This search aims to find the biaxial strain in the (001) plane at which Zn2Al3GaO8 (Cm) attains a strain normal to the plane of 1.6 %, to within 0.2 %, using PBE calculations in VASP. Because the runs could be performed only at -1.5, -0.75, +0.75 and +1.5 %, the search for the wanted value is restricted to these settings.

The search opens with a run at +1.5 %, which gives -1.6 %. The value so far was too low. Because a crystal that is stretched in a plane usually gets thinner across it, the next run used +0.75 %, which gave -0.8 %. From the last two runs, a linear estimate puts the target at roughly -1.50 %. At -1.5 %, the closest setting available, the result is 1.7 %. With 1.7 % at -1.5 %, the target of 1.6 % is met, and the search ends after three runs.